We searched 9 crystals of space group P6_3mc for one with a shear modulus of 19.4 GPa, within 0.6 GPa. Each candidate was calculated in turn with rVV10 in the unnamed code. The table below lists the volume per atom of each candidate from earlier calculations.

```
candidate  volume per atom (Å³)
ZrSeS                    24.850
ZrTeSe                   29.031
NiS2                     16.793
TiSeS                    21.343
NiSe2                    19.527
NiO2                     10.038
MoTeSe                   23.784
CdI2                     36.545
GaInSe2                  28.231
```

The choice of candidates followed a trend from earlier results for crystals of space group P6_3mc. In these, the shear modulus mostly falls as the volume per atom rises. The first candidate is MoTeSe. Its shear modulus is 29.2 GPa. The value is too high. The next candidate, ZrTeSe, has a larger volume per atom of 29.031 Å³ and gives 13.7 GPa. A straight line through the last two results points to a volume per atom near 27.101 Å³. The nearest candidate left is GaInSe2 (28.231 Å³), and it gives 14.6 GPa. To raise the result, we chose ZrSeS, whose volume per atom is smaller (24.850 Å³). This gives 19.4 GPa. This crystal meets the target of 19.4 GPa, and the search ends.